At which strain along [0001] under uniaxial stress does the volume per atom of VO (R-3m) reach 9.68 Å³, within 0.01 Å³? This is answered with PBE calculations in VASP. Calculations can be carried out only at the following settings: -1, -0.5, 0, +0.5 and +1 %.

A first run at 0 % yields 9.65 Å³.

At this stage the value is too low. Given that stretching a crystal usually gives it more volume, +0.5 % is the setting to try next, and it gives 9.68 Å³. That result lies within the tolerance, so the search stops here after two runs.